Task: find the biaxial strain in the (010) plane at which the strain normal to the plane of Li2AlGaO4 (C2/m) reaches −0.5 %, within 0.1 %. Calculations use PET-OMAD-S+D3(BJ) in UPET. Only -3, -1.5, +1.5 and +3 % are available as settings for the runs.

Starting at +3 %, the result is −0.9 %.

Status: the value is too low. It is known that a crystal that is stretched in a plane usually gets thinner across it. Setting +1.5 % lies on the side this indicates, and its result is −0.5 %. This is within tolerance of the target, and the search ends.